**Searching over the biaxial strain in the (0001) plane for a target density in Cd2TeS (P3m1)**

Here the aim is to adjust the biaxial strain in the (0001) plane until the density of Cd2TeS (P3m1) comes within 0.007 g/cm³ of 5.391 g/cm³. Each run is a calculation with SCAN in VASP. Only the settings -0.75, 0, +0.75 and +1.5 % are available for the calculations.

The first run, at 0 %, gives 5.362 g/cm³. The current value is too low. From physics we expect the following: stretching a crystal usually lowers its density. Following this, we continue with −0.75 % and obtain 5.392 g/cm³. With this result the target is met within the tolerance. In total the search required two runs.